Target: a band gap of 1.0 eV ± 0.1 eV, sought among 12 crystals that contain phosphorus. Each candidate is a separate HSE12 calculation in VASP 6.6.1. Before these calculations, all geometries had been optimised using r2SCAN. The table below gives the known mean atomic mass for every candidate.

```
candidate,mean atomic mass (u)
In4CdP4Se (R3m),77.5
In2AsP (P4/mmm),83.9
NaLi2P (Heusler),17.0
SrZrPI (R3m),84.2
MgSiP2 (I-42d),28.6
ZnSnAsP (I2_12_12_1),72.5
CaMgSi2P4 (I-4),30.6
B3AsP2 (P3m1),28.2
BaBe2P2 (I4/mmm),43.5
CdSnAsP (I2_12_12_1),84.3
Ag3PSe4 (Pmn2_1),83.8
MgSnAsP (I2_12_12_1),62.2
```

Among crystals that contain phosphorus, a higher mean atomic mass has mostly gone with a smaller band gap in earlier results. The search used this as a guide. NaLi2P is calculated first and gives 2.4 eV. With the result too high, the next choice is MgSnAsP, which has a higher mean atomic mass (62.2 u). The calculation gives 1.9 eV. The value is above the target, so CdSnAsP is chosen for its higher mean atomic mass of 84.3 u. Its result is 1.0 eV. CdSnAsP gives 1.0 eV and so meets the target. In all, three runs were needed.